At which pressure does the lattice parameter a of Ta4VC5 (C2/m) come to 10.32 Å, give or take 0.01 Å? We answer this with r2SCAN runs in VASP. The available settings are limited to 0, 3, 6 and 9 GPa, and the answer must be sought among these.

At 9 GPa the first run comes out at 10.29 Å. 3 GPa is the next setting to try, since the current value is too low and pressure usually shortens the lattice parameters. It comes out at 10.35 Å. From a straight line through the two latest results, the target should be near 6.0 GPa. At 6 GPa, the closest option, the result is 10.32 Å. This falls within the tolerance of the target, and the search ends after three runs.